# Selecting, from crystals of space group P-4m2 that contain nitrogen, a crystal of given elastic constant C33

Which of 14 crystals of space group P-4m2 that contain nitrogen has an elastic constant C33 of 178.45 GPa, within a tolerance of 8.00 GPa? To answer this, the elastic constant C33 of individual candidates is calculated in turn with PET-OMat-S in UPET 0.3.1. For each candidate, the volume per atom has been determined in previous calculations, as summarised in the table below.

| candidate | volume per atom (Å³) |
|---|---|
| LiAgPbN2 | 15.66 |
| MgSnN2 | 14.32 |
| KNbCuN2 | 17.52 |
| ScInN2 | 15.38 |
| ScIn5N6 | 15.85 |
| V3Ga2Fe3N2 | 11.53 |
| NaVCuN2 | 13.66 |
| Mn3Co3Ni2N2 | 10.38 |
| NbFeN2 | 11.73 |
| TiTlCuN2 | 16.79 |
| Li12WMoN8 | 9.96 |
| InBN2 | 10.20 |
| ScAl5N6 | 11.28 |
| KCrCuN2 | 15.43 |

For crystals of space group P-4m2 that contain nitrogen, previous results suggest that the volume per atom and the elastic constant C33 tend to move in opposite directions: those with a larger volume per atom mostly have a lower elastic constant C33. This serves as a guide in the present search.

The calculation for LiAgPbN2, taken first, gives 92.79 GPa. This value is too low, so a crystal with a smaller volume per atom is considered next: NaVCuN2, whose volume per atom is 13.66 Å³. It gives 102.47 GPa. The result is below the target, which points to a crystal with a smaller volume per atom. For V3Ga2Fe3N2, with a volume per atom of 11.53 Å³, the value obtained is 286.90 GPa. To lower the result, a candidate with a larger volume per atom is selected, namely NbFeN2 (11.73 Å³). It yields 176.87 GPa. With this result, the crystal sought has been found, the target of 178.45 GPa having been met after four runs.